# Selecting a candidate by formation energy from crystals that contain lanthanum

This memo reports a search among 11 crystals that contain lanthanum for one with a formation energy of −2.46 eV/atom, to within 0.10 eV/atom. Candidates are calculated one after another with PBEsol using SIESTA. From earlier calculations, the volume per atom of each candidate is:

| candidate | structure | volume per atom (Å³) |
|---|---|---|
| LaPt2GePb | Pmm2 | 21.701 |
| LaTiO3 | P3m1 | 12.908 |
| LaLuTaNbO8 | P2 | 12.663 |
| LaAlO3 | Imma | 10.857 |
| LaNi2As2 | I4/mmm | 16.975 |
| SrLaCuO4 | Cmmm | 12.944 |
| KLaRu2O6 | Amm2 | 12.097 |
| SrLaBi | Imm2 | 35.134 |
| LaN2 | I4/mmm | 14.190 |
| La3Ag3AuSn4 | Cm | 24.537 |
| LaAu2 | Imma | 22.903 |

Within crystals that contain lanthanum, the volume per atom and the formation energy have tended to rise together: those with a larger volume per atom mostly have a higher formation energy. This informs the choice.

Run 1: LaTiO3, with −3.02 eV/atom.

With the result too low, the search moves to LaN2, whose volume per atom is 14.190 Å³, a larger value. It yields −1.28 eV/atom.

With the result too high, the search moves to SrLaCuO4, whose volume per atom is 12.944 Å³, a smaller value. It yields −2.51 eV/atom.

Since this crystal fits, the search stops after three runs.